## Finding the biaxial strain in the (010) plane that gives ZrHf2TiO8 (Pm) a target volume per atom

Which biaxial strain in the (010) plane brings the volume per atom of ZrHf2TiO8 (Pm) to 12.0 Å³, within 0.1 Å³? Calculations with SevenNet-0+D3(BJ) in SevenNet 0.13.0 can answer this. Runs are possible at 0, +1.5, +3 and +4.5 % and at no other settings.

At 0 %, the calculation gives 11.3 Å³.

Because stretching a crystal usually gives it more volume, and the current value is too low, the appropriate next step is +1.5 %. The run there gives 11.5 Å³.

Linearly, the target would be reached at about +5.3 %. The nearest setting available is +4.5 %, and it yields 11.9 Å³.

With the result inside the tolerance, the search stops at this point.